The question is which strain along [110] under uniaxial stress brings the volume per atom of MgO (rock salt) to 9.657 Å³, within 0.020 Å³. Each run uses vdW-DF-C09 in SIESTA 5.4.2. Runs can be made at 0, +1.2, +2.4 and +3.6 % and at no other settings.

A first calculation at +3.6 % yields 9.793 Å³. It is known that stretching a crystal usually gives it more volume. With the current value too high, the next setting is +2.4 %, giving 9.711 Å³. The last two runs, joined by a straight line, point to about +1.6 %. +1.2 % is the closest available and gives 9.627 Å³. Neither +1.2 % nor +2.4 % gives a result within tolerance of the target, 9.657 Å³, although the target lies between their results. The nearer one is +1.2 % (9.627 Å³). By a straight line between the two, the target would be reached at about +1.6 %.